The question for AlN (zinc blende) is at which biaxial strain in the (111) plane its volume per atom reaches 10.833 Å³, within 0.030 Å³. We answer it with PBEsol calculations in the unnamed plane-wave code. The calculations can be done at -2, -1, 0, +1 and +2 % and at no other settings.

At 0 %, the starting point, the result is 10.487 Å³. Our current value was too low. Physics helps here: stretching a crystal usually gives it more volume. That fixes the side of the next setting, +2 %, and the run there gave 10.831 Å³. The value is within the tolerance, and we stopped the search at this point, after two runs in total.